# Finding a crystal with the wanted minimum direct gap among crystals of space group I-4

The question: which of 13 crystals of space group I-4 has a minimum direct gap of 3.2 eV, within 0.1 eV? We calculate the minimum direct gap with PBE in Quantum ESPRESSO, one candidate at a time. Each candidate's mean atomic mass is known in advance, and the table lists it.

```
candidate   mean atomic mass (u)
GaPSe4                        69
NaScW2O8                      47
TiCu2PbSe4                    87
SnSiO4                        35
Sc2CdS4                       47
SrCaWMoO8                     45
AlGa4As5                      68
LiScZrHfO6                    42
VBi2PO8                       52
LiZrHfBiO6                    58
Ba2WMoO8                      57
NaInW2O8                      53
Zr2SiPbO8                     45
```

We can use a trend from earlier results. For crystals of space group I-4, the minimum direct gap is mostly smaller where the mean atomic mass is higher.

The first candidate, VBi2PO8, comes out at 2.4 eV.

That is too low, so next we take a crystal with a lower mean atomic mass: LiScZrHfO6, whose mean atomic mass is 42 u. It gives 3.2 eV.

Close enough to 3.2 eV. This crystal is the one we were after.